A search among point defects in crystals that contain phosphorus for a given defect formation energy

Among 12 point defects in crystals that contain phosphorus, we look for a defect formation energy of 1.635 eV, within 0.100 eV, and run LDA in CP2K on one candidate at a time. Previous calculations supply the maximum shift of a host atom for each candidate, listed here.

```json
[
  {"candidate": "Al4SbAs2P", "crystal structure": "P-42m", "defect": "As-on-Sb antisite, cell of 64 atoms", "max. shift of a host atom (Å)": 0.133},
  {"candidate": "AlGaSbP", "crystal structure": "R3m", "defect": "Ga-on-Al antisite, cell of 28 atoms", "max. shift of a host atom (Å)": 0.015},
  {"candidate": "GaP", "crystal structure": "zinc blende", "defect": "Ga vacancy, cell of 31 atoms", "max. shift of a host atom (Å)": 0.161},
  {"candidate": "Al4AsP3", "crystal structure": "I-42m", "defect": "P-on-As antisite, −0.5% biaxial strain in the (001) plane, cell of 40 atoms", "max. shift of a host atom (Å)": 0.060},
  {"candidate": "In3AsPN", "crystal structure": "P3m1", "defect": "P vacancy, cell of 23 atoms", "max. shift of a host atom (Å)": 0.915},
  {"candidate": "CuP2", "crystal structure": "P2_1/c", "defect": "Cu-on-P antisite (5-fold site), cell of 24 atoms", "max. shift of a host atom (Å)": 0.348},
  {"candidate": "Al4As3P", "crystal structure": "R3m", "defect": "P-on-As antisite (site 1 of 3), cell of 32 atoms", "max. shift of a host atom (Å)": 0.067},
  {"candidate": "Al12Sb2AsP9", "crystal structure": "Cm", "defect": "P-on-Al antisite (site 8 of 8), cell of 24 atoms", "max. shift of a host atom (Å)": 0.096},
  {"candidate": "Ga2AsP", "crystal structure": "P-4m2", "defect": "P-on-As antisite, cell of 32 atoms", "max. shift of a host atom (Å)": 0.064},
  {"candidate": "GaIn4AsP4", "crystal structure": "R3m", "defect": "As-on-P antisite (site 3 of 4), cell of 30 atoms", "max. shift of a host atom (Å)": 0.065},
  {"candidate": "Al3In3As5P", "crystal structure": "P3m1", "defect": "As-on-In antisite (site 3 of 3), cell of 36 atoms", "max. shift of a host atom (Å)": 0.087},
  {"candidate": "Al2Ga3InP3N3", "crystal structure": "P31m", "defect": "P vacancy (next to 1 Al and 3 Ga), cell of 35 atoms", "max. shift of a host atom (Å)": 0.362}
]
```

Among point defects in crystals that contain phosphorus, a larger maximum shift of a host atom mostly goes with a higher defect formation energy, according to earlier results. The search uses this to pick the next candidate.

For the P-on-As antisite in Al4AsP3, the first candidate, we obtain a defect formation energy of -0.284 eV.

Since the value lies below the target, we choose a larger maximum shift of a host atom and calculate the P vacancy in Al2Ga3InP3N3 (0.362 Å), which gives 1.340 eV.

The result falls short of the target. We therefore pick the P vacancy in In3AsPN, whose maximum shift of a host atom is larger at 0.915 Å, and obtain 1.678 eV.

The search therefore ends with this crystal after three runs.